Pressure as a control parameter for the band gap of SrSiO3 (cubic perovskite)

Calculations with PBEsol+D3 in SIESTA 5.4.2 are used to locate the pressure at which SrSiO3 (cubic perovskite) has a band gap of 2.96 eV, within 0.06 eV. Calculations are available only at 0, 5, 10 and 15 GPa.

At 0 GPa, the starting point, the value is 2.84 eV.

A value that is too low at the extreme setting of the range leaves only one direction open. The search continued with 10 GPa and obtained 3.46 eV.

Because the target lies between the values at 0 GPa and 10 GPa, the search continues at 5 GPa, where the result is 3.16 eV.

The neighbouring settings 0 GPa and 5 GPa give results on either side of 2.96 eV, both outside the tolerance. No setting in the search satisfies it. The best available is 0 GPa, with 2.84 eV, while a linear estimate puts the target at about 1.9 GPa.

For reference, the runs described above are listed below in the sequence in which they were made.

```
pressure (GPa)  band gap (eV)
0                        2.84
10                       3.46
5                        3.16
```